The task: find, among 13 crystals that contain arsenic, a crystal whose maximum zone-centre phonon frequency without LO shift equals 266 cm⁻¹ to within 20 cm⁻¹. PET-MAD-S 1.6 calculations in UPET 0.3.1 handle one candidate at a time. The table below lists the mean nearest-neighbour distance for each candidate, taken from earlier calculations.

```
candidate    structure  mean nearest-neighbour distance (Å)
TaMo3As4         P-6m2                               2.5681
In2BAsP2            Cm                               2.2081
Ga4Sb2AsP         P3m1                               2.4905
Ag4AsH            R-3m                               2.2586
Ga3SbAsP            Cm                               2.4309
Al2GaIn2As5        R3m                               2.4892
Al7AsP6            R3m                               2.3752
AlGa4As5           R3m                               2.4551
Ag3Bi2AsSe6      P-3m1                               2.8533
AlGa2As2N         P3m1                               2.1969
Cu3BiAs2P        P-6m2                               2.3891
TiCdAsP            R3m                               2.4082
CaCuAs          I4_1md                               2.6321
```

We let earlier results guide the choice: for crystals that contain arsenic, the maximum zone-centre phonon frequency without LO shift is mostly lower where the mean nearest-neighbour distance is larger.

The first candidate is Ag4AsH, and its maximum zone-centre phonon frequency without LO shift comes out as 1574 cm⁻¹. That is too high, so we take a crystal with a larger mean nearest-neighbour distance: Ag3Bi2AsSe6, with 2.8533 Å. It gives 188 cm⁻¹. We need a smaller mean nearest-neighbour distance and take CaCuAs, with 2.6321 Å. It returns 226 cm⁻¹. A straight line through the last two results places the target at a mean nearest-neighbour distance of about 2.3993 Å. Among the remaining candidates, TiCdAsP comes nearest, with 2.4082 Å, and gives 424 cm⁻¹. A linear estimate from the last two results suggests a mean nearest-neighbour distance of roughly 2.5869 Å. The closest remaining candidate is TaMo3As4 (2.5681 Å), which yields 270 cm⁻¹. This meets the target 266 cm⁻¹, so this crystal is the one we look for. The search ends after five runs.